Here the search runs over 13 crystals of space group P3m1 that contain selenium: the aim is a maximum zone-centre phonon frequency without LO shift of 231.18 cm⁻¹, within 5.00 cm⁻¹, and each candidate is calculated on its own with PBEsol in the unnamed code. Earlier calculations already give the bulk modulus of each candidate, as the table below shows.

```
candidate     bulk modulus (GPa)
Zn2TeSe                    55.90
Pb6Te2Se3S                 51.30
Cd4SeS3                    58.57
Mg3Hg3Te4Se2               41.34
Hg4Se3S                    52.82
Cd3Hg3Te4Se2               44.24
Zn3Te2Se                   53.99
Hg6Se5S                    52.19
Zn4TeSe2S                  62.24
Zn4SeS3                    74.71
Zn2Cd2Te3Se                46.00
Hg4SeS3                    57.43
Zn5CdTe3Se3                53.04
```

Looking at earlier results for crystals of space group P3m1 that contain selenium, a higher bulk modulus generally comes with a higher maximum zone-centre phonon frequency without LO shift. This trend, limited to crystals of space group P3m1 that contain selenium, shapes the search. The search opens with Zn2Cd2Te3Se, and the result is 214.24 cm⁻¹. The result falls short, pointing to a crystal with a higher bulk modulus. We take Pb6Te2Se3S, at 51.30 GPa, and obtain 195.35 cm⁻¹. Here the rule of thumb fails: the value for Pb6Te2Se3S moves away from the target, so the bulk modulus cannot be all that matters. The search carries on. To bring the value up, the next choice has a higher bulk modulus: Hg4SeS3, at 57.43 GPa, giving 275.32 cm⁻¹. A straight line through the last two points suggests a bulk modulus near 54.05 GPa. Of those left, Zn3Te2Se (53.99 GPa) comes closest, and yields 228.20 cm⁻¹. This is the crystal being sought, so the search ends here.